# Finding a crystal with a chosen band gap among crystals of space group I4/m

The band gap of 11 crystals of space group I4/m is to be calculated with PBE in GPAW 26.7.0, one candidate at a time, until one meets 1.3 eV within 0.1 eV. For each candidate, the formation energy has already been calculated, and these values are collected in the following table.

| candidate | formation energy (eV/atom) |
|---|---|
| CrNi4 | -0.013 |
| Sr2HfRuO6 | -2.548 |
| HfPbO3 | -2.448 |
| Sr2NbRuO6 | -2.427 |
| Sr2ZrTiO6 | -3.201 |
| Sc4InN5 | -1.438 |
| Cs2SrZnBr6 | -1.701 |
| Ca2ScNbO6 | -3.095 |
| ZrHfPb2O6 | -2.479 |
| Sr2TiMoS6 | -1.315 |
| Cs2GePbBr6 | -1.311 |

Since earlier results for crystals of space group I4/m show a higher formation energy mostly accompanying a smaller band gap, the search among them relied on this tendency.

For the first candidate, Sr2ZrTiO6, the calculation gives 2.6 eV. With the result too high, the search moves to HfPbO3, whose formation energy of -2.448 eV/atom is higher, and obtains 2.4 eV. This is too high, so a crystal with a higher formation energy comes next: Cs2SrZnBr6, whose formation energy is -1.701 eV/atom. It gives 2.8 eV. Against the rule of thumb, the step to Cs2SrZnBr6 moved the result away from the target. The formation energy is therefore not all that matters, and we carry on. To bring the result down, we choose a crystal with a higher formation energy, CrNi4 at -0.013 eV/atom, which gives 0.0 eV. The value falls short of the target, so the next candidate has a lower formation energy. This is Cs2GePbBr6, with -1.311 eV/atom, and it gives 1.3 eV. This is the crystal that was sought, and the search ends here.